Which of 10 crystals of space group R-3 that contain oxygen has a band gap of 1.698 eV, within 0.090 eV? To answer this, the candidates are calculated one at a time with PBE+D3(BJ) in CP2K. The geometry of each crystal was relaxed beforehand, using PBEsol. The table lists each candidate with its mean atomic mass, which is already known.

```
candidate	mean atomic mass (u)
SrSnO3	50.87
BaSnO3	60.81
GaInO3	46.51
ZnCdC2O6	29.78
MgSiO3	20.08
ZnSnO3	46.42
MgSnO3	38.20
MgCdC2O6	25.67
CdSnO3	55.82
AlBiO3	56.79
```

The choice is guided by earlier results. For crystals of space group R-3 that contain oxygen, those with a higher mean atomic mass mostly show a smaller band gap. The first calculation is for ZnCdC2O6. Its band gap is 3.374 eV. This lies above the target. A crystal with a higher mean atomic mass is tried next: GaInO3, at 46.51 u. The result is 1.758 eV. This crystal fits. Two runs were made in all.